Tuning the minimum direct gap of BiSbTe3 (single layer) by biaxial strain in its plane

At which biaxial strain in its plane does the minimum direct gap of BiSbTe3 (single layer) reach 1.496 eV, within 0.007 eV? This was determined by GLLB-SC calculations in GPAW. All calculations start from structures relaxed with PBEsol. The setting may take the values 0, +0.8, +1.6 and +3.2 % and no others.

At +1.6 %, the initial calculation yields 1.567 eV. The value is too high. To establish which way to move, a further run is made at 0 %, with the result 1.634 eV.

A straight line through the last two runs reaches the target at about +3.30 %. The nearest available setting, +3.2 %, gives 1.499 eV. The result is within the tolerance, so no further runs are needed. The search required three runs in total.